# The electronic permittivity across crystals with the spinel structure and the choice of a candidate

The task is to identify, among 9 crystals with the spinel structure, a crystal whose electronic permittivity equals 5.55 within 0.05. Calculations are performed with r2SCAN in the unnamed code for one candidate at a time.

The starting point is the minimum direct gap of the candidates, taken from earlier calculations and given in the following table.

```json
[
  {"candidate": "Mg2SnO4", "minimum direct gap (eV)": 2.728},
  {"candidate": "Na2MoO4", "minimum direct gap (eV)": 4.875},
  {"candidate": "Mg2TiO4", "minimum direct gap (eV)": 5.003},
  {"candidate": "Na2WO4", "minimum direct gap (eV)": 5.743},
  {"candidate": "Mg2SiO4", "minimum direct gap (eV)": 5.966},
  {"candidate": "ZnGa2O4", "minimum direct gap (eV)": 3.417},
  {"candidate": "Ga2CdO4", "minimum direct gap (eV)": 2.455},
  {"candidate": "MgAl2O4", "minimum direct gap (eV)": 6.209},
  {"candidate": "Y2CdS4", "minimum direct gap (eV)": 1.576}
]
```

Earlier results for crystals with the spinel structure show that those with a larger minimum direct gap mostly have a lower electronic permittivity, and this guides the choice of the next candidate.

1. We begin with Mg2TiO4, and the calculation gives 3.56.
2. This is too low, so the next candidate should have a smaller minimum direct gap. We choose Y2CdS4, whose minimum direct gap is 1.576 eV, and obtain 5.52.

Since the value falls inside the tolerance, the search ends here with this crystal as the one sought.